Sought is the crystal among 14 sheets that contain selenium with an electron affinity of 4.620 eV, within 0.050 eV. The electron affinity is calculated one candidate at a time with PBE+D3 in CP2K.

The table below lists the band gap of every candidate, as obtained in earlier calculations.

| candidate | form | band gap (eV) |
|---|---|---|
| BiSbSe3 | single layer | 0.657 |
| GaSe | 4 layers | 0.936 |
| GeSe2 | single layer | 0.000 |
| SnSe2 | 3 layers | 0.638 |
| InSe | single layer | 1.501 |
| Al2SeS | single layer | 2.016 |
| InBiSe3 | 2 layers | 0.575 |
| Sb4Se5S | single layer | 0.988 |
| Sb2Se3 | 2 layers | 0.314 |
| Bi2Se2S | single layer | 0.933 |
| SnSeS | single layer | 0.913 |
| In2SeS | 2 layers | 1.099 |
| Bi2Se3 | single layer | 0.901 |
| BiSbTe2Se | 2 layers | 0.484 |

Earlier results for sheets that contain selenium show that those with a larger band gap mostly have a smaller electron affinity. This is used to guide the choice of candidates. The first candidate is InBiSe3, with an electron affinity of 5.113 eV. Too high. A larger band gap is chosen next, that of Sb4Se5S (0.988 eV), which yields 4.885 eV. A linear estimate from the last two results places the target near a band gap of 1.468 eV. The closest remaining candidate, InSe at 1.501 eV, yields 4.455 eV. A straight line through the last two points meets the target at a band gap of about 1.304 eV. The nearest remaining crystal is In2SeS (1.099 eV), which gives 4.636 eV. The search among the crystals ends here, since this one fulfils the condition.